The target is a net spin moment per atom of 1.1 μB, with a tolerance of 0.1 μB, among 14 crystals that contain silver. Each candidate is calculated separately with r2SCAN in VASP. The crystal structures were relaxed with PBE beforehand, and these calculations use those geometries.

The table lists the density of states near the Fermi level for each candidate, as obtained in earlier calculations.

```
candidate,structure,DOS within 0.2 eV of the Fermi level (states/eV per atom)
CoAg,R-3m,0.5
TiAg2PbO4,I-4m2,0.2
Nb3CoAgMo3,R3,1.0
Ga2Fe3Ag3,Pmmm,0.7
Cd2FeAgTe4,Cm,0.3
FeAgSO,R3m,0.7
CoAg,WC type,0.5
Co2AgRh,P3m1,0.7
CoNi3Ag2Sn2,Pm,0.6
FeAg,R-3m,0.8
Co3Ag,Cu3Au type,0.7
AgRuSO,R3m,0.4
TiCoNiAg,P4mm,0.4
NiAgAuPd,Cm,0.7
```

Earlier results for crystals that contain silver show that those with a higher density of states near the Fermi level mostly have a larger net spin moment per atom. That guides the choice of the next candidate.

I started with FeAg and got a net spin moment per atom of 1.5 μB. Too high. The next candidate is CoNi3Ag2Sn2, whose density of states near the Fermi level is lower at 0.6 states/eV per atom, and it gives 0.3 μB. That is too low, so the next pick has a higher density of states near the Fermi level: Ga2Fe3Ag3, with 0.7 states/eV per atom. It gives 1.0 μB. This is close enough to 1.1 μB, and the search ends here after three runs.